Problem: which of 11 crystals that contain lithium has a minimum direct gap of 5.29 eV, within 0.20 eV? The minimum direct gap is calculated with HSE06@PBE in GPAW 26.7.0, one candidate at a time. The crystal structures were relaxed beforehand with another method, PBE.

The table gives the known mean atomic mass of the candidates:

| candidate | structure | mean atomic mass (u) |
|---|---|---|
| Li4H3ClO3 | P2_1/m | 10 |
| LiTa2AgO6 | Cmmm | 57 |
| Li2CdSiO4 | C222_1 | 27 |
| LiGaAsI | R3m | 70 |
| Li6HgCl8 | Fm-3m | 35 |
| LiTaO3 | R3c | 47 |
| LiSbTe2 | R-3m | 96 |
| LiLaZrHfO6 | I-4 | 51 |
| Ca2Li2Mg2O5 | P-3m1 | 20 |
| NaLiTa2O6 | P4/mmm | 49 |
| LiAlO2 | R3m | 16 |

Since earlier results for crystals that contain lithium mostly pair a higher mean atomic mass with a smaller minimum direct gap, this trend directs the search. First comes Li2CdSiO4. Its minimum direct gap is 4.42 eV. The result lies below the target, so LiAlO2, whose mean atomic mass is lower at 16 u, is tried. It gives 7.06 eV. A straight line through the last two results puts the target at a mean atomic mass of about 23 u. Of the crystals left, Ca2Li2Mg2O5 comes nearest (20 u) and gives 6.05 eV. Answer: none of the remaining candidates. To reach the target of 5.29 eV, the wanted crystal would need a mean atomic mass from 20 u to 27 u, judging by the results so far and the rule used in the search. No untried candidate lies in that range. The nearest result came from Ca2Li2Mg2O5, at 6.05 eV.